Finding a target Fermi velocity for TaSe2 (CdI2 type) by varying the biaxial strain in the (0001) plane

Using LDA in FLEUR, we calculate the Fermi velocity of TaSe2 (CdI2 type) at several settings of the biaxial strain in the (0001) plane, looking for the one that gives 6.4 ×10⁵ m/s within 0.1 ×10⁵ m/s. The geometry of each crystal comes from an earlier relaxation with PBE+D3(BJ), a separate method. Runs are available at -2.25, -1.5, -0.75 and 0 % and at no other settings.

A first calculation at 0 % yields 5.7 ×10⁵ m/s. The value from the first run, made at the end of the range, is too low. The remaining settings all lie on one side, so −1.5 % comes next. It yields 6.2 ×10⁵ m/s. The straight line through our last two points crosses the target near −2.10 %. Running at −2.25 %, the closest setting, gives 6.4 ×10⁵ m/s. That is within the tolerance, and no further runs are needed.

It helps to collect all the runs in one place, so the table below gives them in the order they were made.

```
strain (%)  mean Fermi velocity (×10⁵ m/s)
0                                      5.7
−1.5                                   6.2
−2.25                                  6.4
```